Screening crystals of space group Cmc2_1 for a given value of longitudinal speed of sound

The task is to find, among 12 crystals of space group Cmc2_1, a crystal whose longitudinal speed of sound lies within 0.10 km/s of 7.10 km/s. Candidates are calculated one after the other with PET-MAD-S 1.6 in UPET. The table below collects the mean nearest-neighbour distance of the candidates, as found in earlier calculations.

| candidate | mean nearest-neighbour distance (Å) |
|---|---|
| Si3Ge2C | 2.07 |
| Ag2SnTe2Se | 2.69 |
| Mg2AsN3 | 1.87 |
| BaSrSi2N4 | 1.97 |
| Si2Ge3Sn | 2.44 |
| Mg3Se2S | 2.50 |
| SiGe3Sn2 | 2.49 |
| WAs2 | 2.48 |
| Li2S3 | 2.26 |
| K2SeS2 | 2.65 |
| ZrWMoN3 | 2.18 |
| Ga2BP3 | 2.11 |

Since earlier results for crystals of space group Cmc2_1 show that those with a larger mean nearest-neighbour distance mostly have a lower longitudinal speed of sound, the mean nearest-neighbour distance of each candidate offered a guide to where its longitudinal speed of sound would lie.

Starting with ZrWMoN3, the calculation gives 6.68 km/s. The result is too low. Turning to a smaller mean nearest-neighbour distance, the next candidate is Si3Ge2C (2.07 Å), which gives 7.28 km/s. A straight line through the last two results puts the target at a mean nearest-neighbour distance of about 2.10 Å. Of the candidates left, Ga2BP3 comes nearest (2.11 Å), and it gives 7.05 km/s. This crystal is the one that was looked for, and the search ends after three runs.